In this example we want to find the share of Te replaced by Se at which the lattice parameter b of Te (P3_221) comes to 4.02 Å, within 0.01 Å. We answer this with calculations using PBEsol in GPAW. Only 0, 16.7, 66.7, 83.3 and 100 % are available as settings for the runs, and any answer must be chosen from among them.

Our first calculation, at 16.7 %, yields 4.24 Å. That lies above the target, and one run alone cannot tell us the direction. A second run at 66.7 % gives 4.10 Å. The last two runs define a straight line that crosses the target at around 95 %. At 100 %, the closest setting to that, the result is 4.02 Å. That result is close enough to the target, 4.02 Å, and the search ends after three runs.